# Selecting from films that contain titanium by work function

The aim is to find, among 12 films that contain titanium, a crystal whose work function is 4.43 eV within 0.07 eV. Each candidate is calculated in turn with r2SCAN+rVV10 in the unnamed code. The following values of mean nearest-neighbour distance for the candidates come from earlier calculations.

| candidate | crystal structure | film | mean nearest-neighbour distance (Å) |
|---|---|---|---|
| ZrTi5N6(100) | C2/m | 19.2 Å | 2.093 |
| Ti2In5(100) | P4/mbm | 14.9 Å | 2.912 |
| Ti2BC(100) | P2_1/m | 4.4 Å | 2.012 |
| HfTiSi2Ge2(110) | F222 | 6.4 Å | 2.501 |
| TiFe2Si(110) | Heusler | 9.9 Å | 2.398 |
| Hf2TiC3(110) | I4/mmm | 9.1 Å | 2.197 |
| ZrHfTiN3(010) | Imm2 | 4.5 Å | 2.144 |
| TiNiGe(110) | half-Heusler | 5.9 Å | 2.367 |
| TiSi(010) | Cmmm | 16.8 Å | 2.634 |
| Ti3Al2Mo(11-20) | P-3m1 | 8.9 Å | 2.671 |
| Ti2CoNi2Si4(11-20) | P3m1 | 5.8 Å | 2.288 |
| TiCu3Sn2(10-10) | – | 11 Å, Ti at the surface | 2.506 |

Earlier results for films that contain titanium show that those with a larger mean nearest-neighbour distance mostly have a larger work function, and this guides the choice.

The first candidate is Ti2BC(100), and its work function comes out as 3.26 eV. That lies below the target. Choosing a larger mean nearest-neighbour distance leads to HfTiSi2Ge2(110), at 2.501 Å, which gives 4.75 eV. Linear estimate from the last two results: a mean nearest-neighbour distance of about 2.396 Å. The closest remaining candidate is TiFe2Si(110), at 2.398 Å, giving 4.49 eV. This crystal meets the target within the tolerance, which ends the search.